Search for a target volume per atom among crystals of four elements

The aim was to find which of 11 crystals of four elements has a volume per atom of 14.892 Å³, within 0.400 Å³. Candidates were calculated one after another using PET-OMAD-S in UPET.

For all candidates, the mean atomic mass is known in advance, as listed below.

\begin{tabular}{lr}
\hline
candidate & mean atomic mass (u) \\
\hline
Sr2ScTaO6 (P4/mmm) & 50 \\
Zn2Cd4Te3Se3 (P3m1) & 100 \\
TaNbVN3 (P3m1) & 61 \\
Si3Ge4Sn2C (Imm2) & 62 \\
ZrTi3Si3Ge (Pm) & 49 \\
ZrSi3Ge3C (Pmm2) & 51 \\
LiSiNO (Pca2\_1) & 16 \\
ReW2TeO12 (Pmmm) & 55 \\
TaW3Si3Ge (Pmm2) & 111 \\
TaNbMoP3 (P-6) & 77 \\
Nb2VCN2 (P3m1) & 46 \\
\hline
\end{tabular}

The search is guided by a trend seen in earlier results for crystals of four elements. In these, a higher mean atomic mass is mostly accompanied by a larger volume per atom. The first calculation, for TaNbVN3, gave 9.955 Å³. With the result below the target, we turned to TaNbMoP3, whose mean atomic mass of 77 u is higher. It yielded 15.006 Å³. It is therefore the crystal that was looked for. The search required two runs.